The effective hole mass of crystals of space group Amm2 compared with a target value

Among 17 crystals of space group Amm2, a crystal with an effective hole mass of 1.50 mₑ, within 0.09 mₑ, is sought. Calculations with r2SCAN+rVV10 in the unnamed code are carried out for one candidate after another.

Values of the band gap from earlier calculations are given below for all candidates.

```
candidate    band gap (eV)
MgZnCd2O4              0.9
Ga4As3P                1.3
Sr2ZrGeO6              3.2
Ba2ZrGeO6              2.9
Zr2TiPb3O9             3.0
Ca2ZrGeO6              3.8
NbSn2BiO6              2.6
NbPb2BiO6              1.9
TaPb2BiO6              1.8
Sr2NbBiO6              3.4
Ta3VO10                2.4
YBi3Se2O4              1.9
MgZnCd2S2O2            1.6
SrNb6O16               2.2
Sr3PbO4                2.2
Ba2NbBiO6              0.4
ZrGePb2O6              3.0
```

Among crystals of space group Amm2, a larger band gap has mostly been found together with a larger effective hole mass in earlier results, and the selection was guided accordingly. The first candidate is NbPb2BiO6, and its effective hole mass comes out as 0.63 mₑ. With the result too low, Ba2ZrGeO6 is taken next, as its band gap of 2.9 eV is larger. It gives 1.52 mₑ. The target of 1.50 mₑ is matched within the tolerance by this crystal, and the search was closed after two runs.